### Fermi velocity of HfN (rock salt) as a function of biaxial strain in the (001) plane

We determine, with LDA calculations in VASP, the biaxial strain in the (001) plane that brings the Fermi velocity of HfN (rock salt) to 11.200 ×10⁵ m/s within 0.020 ×10⁵ m/s. Calculations are available only at 0, +0.5, +1 and +1.5 %.

We start at +0.5 %, which gives 11.097 ×10⁵ m/s.

The result is too low. With only one point the direction is unknown, so the next run is at 0 %, giving 11.199 ×10⁵ m/s. The result lies within the tolerance, so the search stops here.